There are 15 candidates, all crystals of space group P3m1. The goal is a transverse speed of sound of 3.35 km/s, with a tolerance of 0.08 km/s. Calculations use MACE-MPA-0 in MACE, one crystal at a time.

The mean atomic mass of all candidates is already at hand:

| candidate | mean atomic mass (u) |
|---|---|
| VMoSiC | 47 |
| Co3Ag2Ru | 82 |
| Ca8MgCdSe10 | 62 |
| CoCuPd | 76 |
| AlWN2 | 60 |
| V3Al2MoN2 | 41 |
| AlIn2As2P | 73 |
| Nb2WCN2 | 68 |
| B3SbAsP | 43 |
| MnSnPN | 55 |
| HgSiBiN | 113 |
| Co3PdPt2 | 112 |
| NbCrN2 | 43 |
| NbCrWN3 | 62 |
| AlCoAg | 65 |

Earlier results cover crystals of space group P3m1. In these, the transverse speed of sound is mostly lower where the mean atomic mass is higher. The search uses this as a guide.

The first candidate is CoCuPd. Its transverse speed of sound comes out at 2.59 km/s. This undershoots. The search turns to MnSnPN, whose mean atomic mass is lower at 55 u. The result is 1.81 km/s. The rule of thumb fails for MnSnPN. The result moved away from the target. The mean atomic mass is only a partial guide. We need a higher value, so we choose V3Al2MoN2, with a lower mean atomic mass of 41 u. Its result is 4.03 km/s. Too high. VMoSiC, with a higher mean atomic mass of 47 u, comes next. It yields 3.37 km/s. The result for VMoSiC is 3.37 km/s, which meets the target. The search is done.